Quantum ESPRESSO calculations with PBEsol guide the search. The target is a phonon-limited electron mobility at 300 K along the stress of 756 cm²/(V s) for CdSe (zinc blende), within 1 cm²/(V s). We vary the strain along [001] under uniaxial stress. Mobilities combine HSE06 bands (VASP) with GGA electron–phonon couplings (Quantum ESPRESSO). The runs exist for -2.4, -1.6, -0.8 and 0 %, and for no other settings.

The first run, at 0 %, gives 749 cm²/(V s). With the first run placed at the extreme end of the range and its result too low, the search could only move in one direction. -1.6 % was therefore tried next, giving 755 cm²/(V s). This meets the target of 756 cm²/(V s). The search ends.